## Target in-plane stress for ZrHfO4 (C2/m): search over biaxial strain in the (010) plane

At which biaxial strain in the (010) plane does the in-plane stress of ZrHfO4 (C2/m) come to −4.0 GPa, within 0.4 GPa? Calculations with MACE-MPA-0 in MACE 0.3.16 are used to answer this. Runs can be performed at -1, -0.5, +0.5 and +1 %, and at no other setting.

Starting at +1 %, the calculation returns 3.5 GPa. It is known that more stretching needs more tensile stress. As the value was too high, the search moved to −0.5 %, and the result was −1.8 GPa. A linear estimate based on the last two runs points to about −1.12 %, and the nearest available setting, −1 %, yields −3.8 GPa. The result agrees with the target of −4.0 GPa within the tolerance, so no further runs were made.